**A scan over the biaxial strain in the (001) plane to reach a wanted density of states near the Fermi level for Si7C (P-43m)**

Our aim is a density of states near the Fermi level of 0.067 states/eV per atom for Si7C (P-43m), within 0.002 states/eV per atom. The setting to vary is the biaxial strain in the (001) plane, and each run is a PBEsol calculation in FLEUR. Before these calculations, all structures had been relaxed with r2SCAN. Runs can be done at -4.5, -3, -1.5 and 0 %, but not at any setting in between or beyond.

Our starting point is 0 %, which gives 0.062 states/eV per atom. Starting at one end of the range gave a value below what we want. From here the search can only go one way, so we try -3 %. The result is 0.095 states/eV per atom. Since the results at -3 % and 0 % bracket the target, we try -1.5 %, which lies between them, and get 0.067 states/eV per atom. The run at -1.5 % gives 0.067 states/eV per atom, which meets the target, so we stop after three runs.